# Searching over the isotropic strain for a wanted shortest interatomic distance of Pt (fcc)

This search concerns Pt (fcc). We want its shortest interatomic distance to come to 2.791 Å, within 0.003 Å, by choosing the isotropic strain. Each setting is calculated with LDA in the unnamed plane-wave code. Settings in between cannot be run. The allowed settings are 0, +1, +1.5, +2.5 and +3 %.

The first run is at 0 %. It gives 2.754 Å.

The result so far is too low. We know that stretching the lattice lengthens the bonds. So the next run uses +1.5 %. It gives 2.796 Å.

The target lies between the results at 0 % and +1.5 %. So the next run is at +1 %, between the two. It gives 2.782 Å.

Here the target of 2.791 Å lies between two neighbouring settings, +1 % and +1.5 %. Neither of their results is within the tolerance. Of the two, +1.5 % comes closest, at 2.796 Å. Interpolating linearly, the target would be met at about +1.32 %.

All runs just described are gathered in the table below. Read it from top to bottom to follow the order of the work.

```
strain (%)  shortest distance (Å)
0                           2.754
1.5                         2.796
1                           2.782
```